We determine, through calculations with rev-vdW-DF2 in VASP, the biaxial strain in the (100) plane at which the minimum direct gap of GeSe (Pnma) equals 0.767 eV within 0.020 eV. Runs were possible at -2.4, -1.6, -0.8 and 0 % and at no other settings, which limits the question to these points.

The search opens with a run at 0 %, which gives 0.888 eV. With the first run at a limit of the range and its value too high, the search could move in one direction only. It turned next to −1.6 %, and the result was 0.654 eV.

From the last two runs, a linear estimate puts the target at roughly −0.83 %. At −0.8 %, the closest setting available, the result is 0.770 eV. The result falls within the tolerance, which ends the search after three runs.

All of these runs are collected in the following table in the order in which they were carried out.

```
strain (%)  minimum direct gap (eV)
0                             0.888
−1.6                          0.654
−0.8                          0.770
```